**Finding a crystal with a given net spin moment per atom among crystals with the cubic perovskite structure that contain oxygen**

This search covers 8 crystals with the cubic perovskite structure that contain oxygen. The target net spin moment per atom is 0.312 μB, with a tolerance of 0.020 μB. One candidate at a time is calculated with PBEsol, using FLEUR. Before these calculations, the structures were relaxed with another method. That method was r2SCAN. The following table lists the density of states near the Fermi level of the candidates. Each value is taken from earlier calculations.

```
candidate  DOS within 0.2 eV of the Fermi level (states/eV per atom)
BaRuO3                                                          0.62
LaMnO3                                                          0.24
SrRuO3                                                          0.61
RuBiO3                                                          0.75
LaFeO3                                                          0.47
CrPbO3                                                          0.60
BaFeO3                                                          0.23
BiFeO3                                                          0.52
```

We use a rule from earlier results for crystals with the cubic perovskite structure that contain oxygen. In these crystals, the net spin moment per atom mostly falls as the density of states near the Fermi level rises. So a higher density of states near the Fermi level points to a smaller net spin moment per atom.

The search begins with LaFeO3, which gives 0.623 μB. Since the result is too high, the next candidate has a higher density of states near the Fermi level. It is BaRuO3, whose density of states near the Fermi level is 0.62 states/eV per atom. The calculation gives 0.304 μB. This value is close enough to 0.312 μB. The search is complete after two runs.